Selecting a crystal by volume per atom from among crystals of space group P6_3/mcm

This workflow searches 13 crystals of space group P6_3/mcm for a volume per atom of 15.4 Å³, accepting results within 0.3 Å³. Each candidate is calculated in turn with PBE in GPAW. The candidates, with their known values of mean atomic mass, are as follows.

| candidate | mean atomic mass (u) |
|---|---|
| Ta5Si3 | 123.6 |
| Ti3W2Si3 | 74.4 |
| Hf5Ge3 | 138.8 |
| Mn5Ge3 | 61.6 |
| Ta5As6 | 123.1 |
| Ta5P6 | 99.1 |
| Nb5P6 | 59.1 |
| Nb5C6 | 48.8 |
| Ta3SnS6 | 85.4 |
| Mn5Ga3 | 60.5 |
| Mn5Sn3 | 78.9 |
| Mn5Si3 | 44.9 |
| Ti5Si3 | 40.4 |

In earlier results for crystals of space group P6_3/mcm, crystals whose mean atomic mass is higher mostly have a volume per atom that is larger as well. This trend steers the search.

1. We begin with Ta5As6, which gives 18.8 Å³.
2. The result lies above the target. We therefore move to a lower mean atomic mass and try Ta3SnS6 (85.4 u), which gives 21.5 Å³.
3. The rule of thumb fails for Ta3SnS6, whose result lies further from the target. The mean atomic mass alone does not decide the outcome, and the search carries on. As the value exceeds the target, a crystal with a lower mean atomic mass is chosen next. This is Ti5Si3, at 40.4 u, and the result is 15.5 Å³.

As this falls within the tolerance, the search ends with this crystal after three runs.